Using HSE06@PBE in GPAW 26.7.0, we calculate the band gap of 12 crystals that contain silicon one after another until one reaches 1.0 eV within 0.2 eV. The structures come from a prior relaxation with PBE. For every candidate, the mean atomic mass is already known and appears in the following table.

| candidate | mean atomic mass (u) |
|---|---|
| Si9Pb (I-4) | 46.0 |
| Si2N2O (Cmc2_1) | 20.0 |
| SiGe2SnO8 (Pmmm) | 35.0 |
| SiGe (R-3m) | 50.4 |
| Mg3ZnSi2Sn2N8 (C2) | 34.0 |
| YTaSi2O8 (I-4m2) | 37.8 |
| ZnSiO3 (R-3) | 28.3 |
| SiGe5 (Imm2) | 65.2 |
| HfSi3O8 (P2/m) | 32.6 |
| ZrSi2N4 (Pm) | 29.1 |
| Si3Sn (R3m) | 50.7 |
| ZrSiO4 (Pmc2_1) | 30.6 |

We rely on earlier results for crystals that contain silicon, in which a higher mean atomic mass mostly accompanies a smaller band gap, to select among the candidates. Starting with HfSi3O8, we find a band gap of 3.7 eV. To bring the value down, we select Si9Pb, whose mean atomic mass of 46.0 u is higher, and obtain 1.0 eV. With this result, the search finds the crystal that matches the target of 1.0 eV.